**Finding a target volume per atom among crystals that contain tin**

Calculations in VASP with r2SCAN+rVV10 give the volume per atom of one candidate at a time. The search covers 9 crystals that contain tin. The target is 20.871 Å³, within 0.400 Å³. Each candidate comes with a known mean atomic mass:

| candidate | structure | mean atomic mass (u) |
|---|---|---|
| CdAuSn | P6_3/mmc | 143 |
| SnICl | Pnma | 94 |
| PbSnS2 | P3m1 | 98 |
| GeSnS2 | Pmn2_1 | 64 |
| Ge3Sn | P3m1 | 84 |
| TiSnS4 | P-6m2 | 49 |
| MgGeSn2N4 | C2 | 49 |
| SnPb | CsCl type | 163 |
| PtSnSe2S2 | P2/m | 89 |

Among crystals that contain tin, a higher mean atomic mass mostly goes with a larger volume per atom. Earlier results show this. We use it to pick the next candidate.

1. First up: PbSnS2, with a volume per atom of 31.320 Å³.
2. The value is above the target. Next is TiSnS4, with a lower mean atomic mass of 49 u. It gives 21.096 Å³.

The result matches 20.871 Å³ within the tolerance. The search among the crystals stops here.